The task is to find the pressure at which La (P6_3/mmc) has a Drude plasma energy of 4.252 eV, to within 0.020 eV. The calculations use PBEsol in the unnamed code. Keep in mind that runs exist only for 0, 0.5, 1, 1.5 and 2 GPa, so the answer must be one of these settings.

The search starts at 0 GPa, and the value there is 4.054 eV. Run one used an extreme setting and fell short of the target. With only one direction left to try, 1 GPa came next and gave 4.157 eV. A straight line through the last two runs reaches the target at about 1.92 GPa. The nearest available setting is 2 GPa, which gives 4.320 eV. From the last two runs, a linear estimate places the target at roughly 1.58 GPa. The next run is at 1.5 GPa, the closest available setting, and yields 4.210 eV. The target of 4.252 eV lies between the results for 1.5 GPa and 2 GPa, which are neighbouring settings, but neither result is within the tolerance. The closer of the two is 1.5 GPa, at 4.210 eV. A straight line between the two results reaches the target at about 1.69 GPa.